At which share of Ge replaced by Ga does Si4Ge2C (Cm) attain a lattice parameter b of 3.6350 Å (tolerance 0.0060 Å)? This is addressed with LDA calculations performed in the unnamed code. Calculations are available only at the following settings: 0, 8.33, 12.5 and 25 %.

Starting at 8.33 %, the calculation returns 3.5941 Å. The result is below the target. A single run does not indicate the direction, so 25 % is tested next, giving 3.5047 Å. From a straight line through the last two runs, the target lies at about 0.7 %. The run at 0 %, the closest available setting, gives 3.6313 Å. This meets the target of 3.6350 Å within tolerance, and the search stops.